We look for the strain along [100] under uniaxial stress at which the band gap of LaBrCl2 (Pm) reaches 3.728 eV within 0.003 eV, and answer this with PBEsol calculations in Quantum ESPRESSO 7.5. Calculations are possible at -3, -1.5, 0, +1.5 and +3 % and at no intermediate or further settings.

A first calculation at 0 % gives 3.699 eV. This lies below the target, and a single run does not show which way to go, so we make a second run at −1.5 %, which gives 3.729 eV. With this value inside the tolerance, no further run is needed. By interpolation, we estimate that exactly 3.728 eV lies at about −1.45 %.